Choosing the pressure for a target volume per atom in ReB2 (P6_3/mmc)

The task is to find the pressure at which the volume per atom of ReB2 (P6_3/mmc) reaches 9.00 Å³, within 0.01 Å³. We answer this with LAK calculations in VASP. Runs can only be done at the following settings: 0, 2, 4 and 8 GPa.

At 0 GPa, our first calculation gives 9.21 Å³.

It helps to remember that pressure lowers the volume per atom. Our value is too high, so 2 GPa is the next setting on the right side, and it gives 9.16 Å³.

A straight line through the last two runs reaches the target at about 8.4 GPa. The nearest setting available is 8 GPa, which gives 9.01 Å³.

This is within the tolerance of the target, so the search stops here.

All runs from this page are collected below, in the order in which they were done.

| pressure (GPa) | volume per atom (Å³) |
|---|---|
| 0 | 9.21 |
| 2 | 9.16 |
| 8 | 9.01 |